Target: a mean nearest-neighbour distance of 2.124 Å ± 0.001 Å for In2O3 (R-3c). Parameter varied: biaxial strain in the (0001) plane. Method: PET-OMAD-S, UPET. Calculations can be carried out at the following settings only: -1, 0, +1 and +2 %.

First setting: 0 %. Result: 2.133 Å. At this stage the result is too high, and stretching a crystal usually moves its atoms apart. Setting −1 % is therefore run next. It gives 2.124 Å. With this result inside the tolerance, the search is concluded.